I searched 12 crystals that contain lithium for a formation energy of -0.438 eV/atom, with a tolerance of 0.040 eV/atom, calculating one candidate at a time with AM05 in VASP 6.6.1. The table below lists the volume per atom of every candidate, as known from earlier calculations.

```
candidate             volume per atom (Å³)
LiGaNi3Cu3 (Amm2)                    11.17
Li7Ge2 (Cmmm)                        15.09
KLi2Sb (Heusler)                     22.98
LiAlTe2 (I-42d)                      30.15
LiInSeS (I2_12_12_1)                 24.47
Li3Sb (P4/mmm)                       18.04
LiGaSeS (I2_12_12_1)                 21.59
LiLaCu2P2 (P-3m1)                    15.63
LiPt7 (Fm-3m)                        14.44
LiSiPb (P6_3/mmc)                    20.62
LiCu (CsCl type)                     12.38
Li7Sn2 (Cmmm)                        17.64
```

For crystals that contain lithium, earlier results show that those with a larger volume per atom mostly have a lower formation energy, so I used that to guide the choice. The first run, on Li7Sn2, gives -0.360 eV/atom. This is too high, so a crystal with a larger volume per atom is next: Li3Sb, with 18.04 Å³. It gives -0.435 eV/atom. This crystal is the one I was searching for.